Among 11 crystals that contain tellurium, I searched for the one whose minimum direct gap is 2.7 eV, with a tolerance of 0.1 eV. I calculated the minimum direct gap for each candidate in turn using evGW0@r2SCAN in VASP 6.6.1. Before these calculations, I had relaxed the crystal structures with r2SCAN.

Since the mean atomic mass was already available for all candidates, I collected it in this table.

```
candidate      structure  mean atomic mass (u)
MgTe            P4_2/mnm                 75.95
MgSnPbTe3           P3m1                122.17
TeSO6                R-3                 31.96
Zn5Te4Se              Cm                 91.63
ZnTe         zinc blende                 96.49
AlGaIn2Te4         I-42m                104.59
Ag2Te               Cmcm                114.45
WTeO6                R-3                 50.93
TiRuTe      half-Heusler                 92.18
ZnCd3Te4            P3m1                114.13
Ca2MgTe3           P-3m1                 81.21
```

Earlier results for crystals that contain tellurium show that those with a higher mean atomic mass mostly have a smaller minimum direct gap. I used this to guide my choice.

I began the search with MgTe and obtained 4.1 eV. To bring the result down, I went to AlGaIn2Te4, which has a higher mean atomic mass (104.59 u). Its result was 0.6 eV. A linear estimate from the last two results pointed to a mean atomic mass of about 87.41 u. I picked Zn5Te4Se, with 91.63 u, as the closest remaining crystal and obtained 2.4 eV. Since the result was below the target, I moved to a lower mean atomic mass and tried Ca2MgTe3 (81.21 u), which gave 4.1 eV. In the end, the search gave no crystal in the range I needed. My results and the search rule placed the wanted mean atomic mass between 81.21 u and 91.63 u, and none of the candidates still open to me has a value there. The nearest result I obtained belongs to Zn5Te4Se, with 2.4 eV.